**Finding a target maximum zone-centre phonon frequency without LO shift among crystals that contain potassium**

Using MACE-MPA-0 in MACE 0.3.16, I calculate the maximum zone-centre phonon frequency without LO shift of 9 crystals that contain potassium one by one until one comes to 931.5 cm⁻¹, within 20.0 cm⁻¹.

Earlier calculations give the mean nearest-neighbour distance for each candidate, as listed here.

<table>
<tr><th>candidate</th><th>structure</th><th>mean nearest-neighbour distance (Å)</th></tr>
<tr><td>KCaNbSnO6</td><td>F-43m</td><td>2.18</td></tr>
<tr><td>KLaRu2O6</td><td>I-42m</td><td>2.12</td></tr>
<tr><td>K2TaVO6</td><td>Fm-3m</td><td>2.11</td></tr>
<tr><td>KLi4Ag3S4</td><td>P-43m</td><td>2.63</td></tr>
<tr><td>KBiS2</td><td>R-3m</td><td>2.96</td></tr>
<tr><td>KLaGeO4</td><td>P4/nmm</td><td>2.13</td></tr>
<tr><td>K3Cr2AgO8</td><td>P-3m1</td><td>1.95</td></tr>
<tr><td>K2HfPbO4</td><td>P-3m1</td><td>2.31</td></tr>
<tr><td>K3Sb</td><td>Fm-3m</td><td>3.65</td></tr>
</table>

In earlier results for crystals that contain potassium, the mean nearest-neighbour distance and the maximum zone-centre phonon frequency without LO shift mostly move in opposite directions: a larger mean nearest-neighbour distance usually means a lower maximum zone-centre phonon frequency without LO shift. I let this guide the search.

1. The first candidate is K2HfPbO4, and its maximum zone-centre phonon frequency without LO shift comes out as 418.1 cm⁻¹.
2. I need a higher value, so I go to a crystal with a smaller mean nearest-neighbour distance. For K2TaVO6, with 2.11 Å, I get 824.6 cm⁻¹.
3. This is too low, so I take a crystal with a smaller mean nearest-neighbour distance next: K3Cr2AgO8, whose mean nearest-neighbour distance is 1.95 Å. It gives 943.8 cm⁻¹.

This is the crystal I was after, which ends the search.